We want to find, among 15 point defects in crystals that contain phosphorus, a crystal with a change in volume per atom of 1.018 %, allowing 0.200 % either way. The change in volume per atom is calculated for one candidate after another with LDA in SIESTA 5.4.2.

The following table collects the distance to the site's neighbours of each candidate from earlier calculations.

| candidate | crystal structure | defect | mean distance to neighbours (Å) |
|---|---|---|---|
| Al2In2Sb3P | P3m1 | 25% Cd | 2.76 |
| GaInP2 | P-4m2 | 12.5% Si | 2.29 |
| Al5GaAs2P4 | P3m1 | 20% Zn | 2.41 |
| TaNbP2 | Cm | 25% Mo | 2.48 |
| Ga5As4P | R3m | 6.25% Bi | 2.60 |
| GaIn2BiP2 | P3m1 | 25% Se, −1% biaxial strain in the (0001) plane | 2.68 |
| CdP2 | Pna2_1 | Zn-doped, cell of 24 atoms | 2.40 |
| Ca2Sc2P2C | P-6m2 | 12.5% Ge | 2.79 |
| GaIn3P4 | P-43m | 12.5% Te | 2.79 |
| InP | zinc blende | Ir-doped, cell of 32 atoms | 2.26 |
| In5SbP4 | I-4m2 | 25% S | 2.61 |
| AlIn5P6 | Pm | Cd-doped, cell of 24 atoms | 2.50 |
| Ga3In4AsP6 | Cm | 12.5% Pb | 2.68 |
| CdSnP2 | I-42d | Ge-doped, cell of 40 atoms | 2.35 |
| In4PN3 | Pmm2 | 6.25% Hg | 2.31 |

Earlier results for point defects in crystals that contain phosphorus show that those with a larger distance to the site's neighbours mostly have a larger change in volume per atom. We can use this to guide our choice. To begin, we take Ir-doped InP, which gives -1.883 %. Too low. The next candidate should have a larger distance to the site's neighbours, so we take Cd-doped AlIn5P6, at 2.50 Å, and get -0.464 %. If the distance to the site's neighbours and the result were linked by a straight line, the target would sit at about 2.75 Å. We choose Al2In2Sb3P with 25% Cd, whose distance to the site's neighbours of 2.76 Å is closest, and get 1.116 %. This is within the tolerance of the target, so this crystal is the one we were looking for.